# Adjusting the strain along [100] under uniaxial stress to set the transverse strain of ZrHf2NbO8 (Pmm2)

Using SevenNet 0.13.0 with SevenNet-l3i5, we search for the strain along [100] under uniaxial stress at which the transverse strain of ZrHf2NbO8 (Pmm2) comes to −0.46 % within 0.05 %. The calculations are limited to a fixed set of settings, namely -1.5, -0.75, +0.75 and +1.5 %.

Our first run is at −1.5 % and gives 0.55 %.

It is well established that a crystal that is stretched in one direction usually shrinks across it. With the current value too high, the sensible next choice is −0.75 %, and it yields 0.27 %.

From a linear estimate based on the last two runs, the target lies at about +1.21 %. Running at +1.5 %, the nearest available setting, yields −0.49 %.

This meets the tolerance, and the search ends here, having taken three runs in total.

The runs discussed so far are gathered below, listed in the sequence in which they were done.

```
strain (%),transverse strain (%)
-1.5,0.55
-0.75,0.27
1.5,-0.49
```